We search 12 crystals of space group Cm that contain nitrogen for a shear modulus of 72 GPa. The tolerance is 3 GPa. Candidates are calculated one at a time with PET-OMAD-S in UPET 0.3.1. For each candidate, earlier calculations provide the volume per atom. These values are collected below.

```json
[
  {"candidate": "InTlN2", "volume per atom (Å³)": 16.44},
  {"candidate": "YAlInN3", "volume per atom (Å³)": 14.17},
  {"candidate": "AlIn2As2N", "volume per atom (Å³)": 21.35},
  {"candidate": "Sc4GaInN6", "volume per atom (Å³)": 11.11},
  {"candidate": "MgHfAl4N6", "volume per atom (Å³)": 11.44},
  {"candidate": "Sc4Al2InN7", "volume per atom (Å³)": 10.56},
  {"candidate": "YAlGaInN4", "volume per atom (Å³)": 13.73},
  {"candidate": "AlGa5N6", "volume per atom (Å³)": 11.23},
  {"candidate": "AlGaPN", "volume per atom (Å³)": 14.96},
  {"candidate": "ScGaN2", "volume per atom (Å³)": 12.39},
  {"candidate": "Al3Ga3SbN5", "volume per atom (Å³)": 13.23},
  {"candidate": "AlGa5In2As6N2", "volume per atom (Å³)": 20.57}
]
```

Earlier results for crystals of space group Cm that contain nitrogen show a trend. Those with a larger volume per atom mostly have a lower shear modulus. We use this to guide the choice.

1. First candidate: AlGa5In2As6N2, with a shear modulus of 38 GPa.
2. Too low. The next choice is InTlN2, whose volume per atom is smaller, at 16.44 Å³. Its result is 43 GPa.
3. The last result is too low. So the next candidate has a smaller volume per atom: Al3Ga3SbN5, at 13.23 Å³. It gives 70 GPa.

This is the crystal we were looking for. Its result matches the target, 72 GPa.